Finding the thickness of a hydrogen-capped film with (110) faces at which SnC (zinc blende) reaches a target minimum direct gap

We search for the thickness of a hydrogen-capped film with (110) faces at which the minimum direct gap of SnC (zinc blende) equals 2.2 eV within 0.1 eV, using PBEsol in VASP. Runs can only be done at 5.3, 7.1, 8.9 and 10.7 Å. Nothing in between is available.

The first run, at 5.3 Å, gives 2.5 eV. With the first run at an extreme setting giving too high a value, there was only one way to go, and 7.1 Å was run next, giving 2.2 eV. That is close enough to the target of 2.2 eV, so the search stops here after two runs.